How the pressure can bring GeO2 (P6_222) to a wanted volume per atom

The aim of this part is to find the pressure at which the volume per atom of GeO2 (P6_222) reaches 15.186 Å³, to within 0.090 Å³, using LDA calculations in GPAW 26.7.0. Only the settings 0, 3, 6 and 9 GPa were available for the runs.

The first run, at 0 GPa, gives 16.284 Å³. Physics gives a clear hint here: pressure lowers the volume per atom. With the value too high, the next setting to try was 3 GPa, and it produced 15.745 Å³. From a linear estimate based on the last two runs, the target should be reached at about 6.1 GPa. Running at the nearest available setting, 6 GPa, gives 15.180 Å³. As this falls within the allowed deviation from 15.186 Å³, the search stopped here, having taken three runs in total.